A series of PET-OMAD-S calculations with UPET was used to identify the strain along [110] under uniaxial stress at which the density of RuSi (P2_13) comes to 8.317 g/cm³, within 0.005 g/cm³. Calculations are available only at the following settings: 0, +0.8, +1.6 and +2.4 %.

At 0 %, the calculation gives 8.327 g/cm³.

It is known that stretching a crystal usually lowers its density. As the value so far was too high, the search moved to +0.8 %, where the result was 8.301 g/cm³. The search ends without a setting that meets the tolerance. The target of 8.317 g/cm³ falls between the results obtained at 0 % and +0.8 %, which are adjacent among the available settings. The nearest value, 8.327 g/cm³, belongs to 0 %. A straight line between the two results would reach the target at about +0.31 %.